## Finding the right biaxial strain in the (0001) plane for a target density of Ba2TaBiO6 (R-3)

Using PBEsol in SIESTA 5.4.2, we search for the biaxial strain in the (0001) plane that gives Ba2TaBiO6 (R-3) a density of 7.879 g/cm³, within a tolerance of 0.020 g/cm³. In this set of calculations, runs are possible at -2, -1, 0, +1 and +2 % and nowhere in between.

Starting at 0 %, we obtain 8.059 g/cm³. We are too high at the moment. Recall that stretching a crystal usually lowers its density. Following that, we try +1 % next, which gives 7.974 g/cm³. The last two runs, joined by a straight line, point to roughly +2.1 %. We take +2 %, the nearest option, which gives 7.884 g/cm³. This is within the tolerance, and no further runs are needed.

For reference, every run from this section is collected in the following table, from first to last.

```
strain (%),density (g/cm³)
0,8.059
1,7.974
2,7.884
```